Here, PBEsol calculations in VASP locate the biaxial strain in its plane that gives HfSe2 (single layer) a mean nearest-neighbour distance of 2.665 Å to within 0.002 Å. Only the settings 0, +1, +2 and +4 % are available for this search.

At +1 %, the first calculation gives 2.662 Å. So far the result is too low, and stretching a crystal usually moves its atoms apart. The next run therefore uses +4 % and yields 2.685 Å.

The runs at +1 % and +4 % enclose the target. A run at +2 %, between them, gives 2.670 Å. Between the neighbouring settings +1 % and +2 % the result passes 2.665 Å, yet neither setting reaches the tolerance. The search reports +1 % as the closest, with 2.662 Å, and estimates from a straight line that the target lies at about +1.4 %.